Which of 10 crystals of space group C2/m that contain germanium has a volume per atom of 12.99 Å³, within 0.50 Å³? To answer this, I calculated the volume per atom of one candidate after another with r2SCAN in VASP. The mean atomic mass of each candidate is already known and is listed in the following table.

| candidate | mean atomic mass (u) |
|---|---|
| ZrSi2GeO8 | 29.00 |
| MnCr3Co4Ge4 | 61.43 |
| Ga4GeO8 | 36.89 |
| Hf2SiGe | 114.42 |
| GeSn5Se6 | 95.00 |
| GeSn | 95.67 |
| Ge5TeSe4 | 80.66 |
| CoGe | 65.78 |
| Si2GePbO8 | 38.67 |
| SiGe | 50.36 |

For crystals of space group C2/m that contain germanium, earlier calculations show that the volume per atom mostly rises with the mean atomic mass: a higher mean atomic mass usually comes with a larger volume per atom. This guided my choice.

For the first candidate, Ga4GeO8, the calculation gives 10.93 Å³.

To raise the result, I turned to Si2GePbO8, which has a higher mean atomic mass of 38.67 u. Its result is 9.57 Å³.

The result of Si2GePbO8 departs from the expected trend and moves away from the target, so more than the mean atomic mass is involved. The search went on. To raise the result, I turned to MnCr3Co4Ge4, which has a higher mean atomic mass of 61.43 u. Its result is 12.64 Å³.

The search therefore ends here, with this crystal as the one sought.